The task is to find the share of Zr replaced by Hf that gives Zr2Si2SeS (P4mm) a lattice parameter a of 3.5409 Å. The result may differ from the target by 0.0020 Å. Each run uses r2SCAN in the unnamed plane-wave code. Runs can be carried out at 0, 25, 50, 75 and 100 % and at no other settings.

The first setting tried is 75 %. The calculation gives 3.5241 Å. The result is below the target. A single run gives no direction. So a second run follows at 100 %, and it gives 3.5155 Å. Drawing a straight line through the last two results gives about 26 % for the target. The nearest setting available is 25 %. It yields 3.5415 Å. The result lies within the tolerance. The search took three runs in total.